## What biaxial strain in the (0001) plane brings the density of MgGaInO4 (R3m) to a target value

Here the goal is a density of 5.535 g/cm³ for MgGaInO4 (R3m), within 0.010 g/cm³, and the setting to vary is biaxial strain in the (0001) plane. All runs use PET-OMAD-S+D3(BJ) in UPET. Keep in mind that calculations could only be done for -1.6, -0.8, 0, +0.8 and +1.6 %.

Starting at −0.8 %, the result is 5.682 g/cm³. So far the result is too high, and stretching a crystal usually lowers its density. That points to 0 %, and running it gave 5.630 g/cm³. A straight line through the last two runs reaches the target at about +1.46 %. The nearest available setting is +1.6 %, which gives 5.535 g/cm³. With 5.535 g/cm³, the run at +1.6 % meets the target, and the search ends after three runs.